I want to find the share of Sb replaced by As at which the lattice parameter c of Mg3Sb2 (C2/m) reaches 6.9566 Å, within 0.0200 Å, using PET-OMAD-S calculations in UPET 0.3.1. Runs are possible at 0, 25, 50, 75 and 100 % and at no other setting.

At 75 % the result is 6.8182 Å. Below target. One run is not enough to choose a direction, so next is 25 %, giving 7.0632 Å. Drawing a straight line through the last two points puts the target near 47 %. At 50 %, the nearest available, the result is 6.9497 Å. This is within tolerance, so the search ends after three runs.